To find the biaxial strain in the (010) plane at which the density of Sc3AlGaN5 (Imm2) is 4.609 g/cm³, within 0.007 g/cm³, I ran a series of calculations with PBE in the unnamed plane-wave code. Bear in mind that the calculations can be set up at 0, +0.75, +1.5 and +2.25 % and at no other settings.

To begin with I tried 0 %, which gave 4.737 g/cm³. The value so far was too high, and since stretching a crystal usually lowers its density, the next setting had to lie on the side that corrects this. I chose +1.5 %, which gave 4.649 g/cm³. On a straight line through the previous two points the target falls at about +2.18 %. Taking the nearest setting, +2.25 %, gave 4.605 g/cm³. Since this lies within the tolerance, the search was complete after three runs.